The question is at which biaxial strain in the (100) plane the strain normal to the plane of Ti2CoCu (P4/mmm) reaches -2.56 %, within 0.30 %. Calculations with EAM in LAMMPS 22 Jul 2025 answer it. Only the settings -2, -1, +1 and +2 % are available for runs.

The first run is made at +2 %. It gives -3.12 %.

Status: the value is too low. Known relation: a crystal that is stretched in a plane usually gets thinner across it. Next setting: -1 %. Result: 1.94 %.

The target is enclosed by the runs at -1 % and +2 %. The next run is placed at +1 %. The result is -1.64 %.

Between +1 % and +2 % there is no further setting. Their results enclose the target of -2.56 %. Each result is outside the tolerance. The nearest is +2 %. It gives -3.12 %. The target would be reached at about +1.6 % on a straight line.